The search described below seeks the biaxial strain in the (110) plane at which NbP (I4_1md) has a density of 6.899 g/cm³, within 0.020 g/cm³, with every run done with PBEsol in VASP. Runs are available at -3, -2, -1 and 0 % and at no other settings, which means the setting in question can only be one of these.

The first run, at −1 %, gives 6.725 g/cm³. It is known that stretching a crystal usually lowers its density. With the current value too low, this pointed the search toward −3 %, and the run there gave 6.942 g/cm³.

With the target enclosed by the runs at −3 % and −1 %, the calculation is repeated at −2 %, in between, yielding 6.832 g/cm³. The search ended without a setting inside the tolerance. Between the neighbouring settings −3 % and −2 %, the results bracket 6.899 g/cm³, yet both miss it by too much. The closest is −3 % with 6.942 g/cm³, while linear interpolation places the target near −2.6 %.